Calculations with rMGGAC in VASP are made for one candidate after another, to find which of 8 crystals of two elements has a band gap of 1.26 eV within 0.10 eV. Structural relaxation had been carried out earlier with HSE06+D3, not with the method of these calculations.

Each candidate's mean atomic mass is known beforehand and given in the table.

| candidate | structure | mean atomic mass (u) |
|---|---|---|
| WSe2 | P6_3/mmc | 114 |
| SO2 | Aea2 | 21 |
| Se2C | rutile | 57 |
| CO2 | rutile | 15 |
| SiS2 | P2_1/c | 31 |
| WS2 | P6_3/mmc | 83 |
| CS2 | rutile | 25 |
| PtS2 | CdI2 type | 86 |

Previous calculations on crystals of two elements show a tendency for the band gap to be smaller when the mean atomic mass is higher, and this informs the selection.

The calculation for SiS2, the first candidate, gives a band gap of 4.06 eV. As the value is above the target, WS2 is tried next, having a higher mean atomic mass (83 u). It yields 1.29 eV. The crystal therefore meets the requirement, and the search stops after two runs.